Calculations with SevenNet-0+D3(BJ) in SevenNet were used to find the biaxial strain in the (001) plane that brings the volume per atom of AsF5 (I4/m) to 13.719 Å³ within 0.040 Å³. Within this data set, the setting takes the values -1.6, -0.8, 0, +0.8 and +1.6 % only.

The search starts at 0 %, with a result of 13.915 Å³.

It is known that stretching a crystal usually gives it more volume. As the value so far is too high, the next run used −0.8 % and yielded 13.704 Å³. With this result inside the tolerance, the search is complete. It required two runs.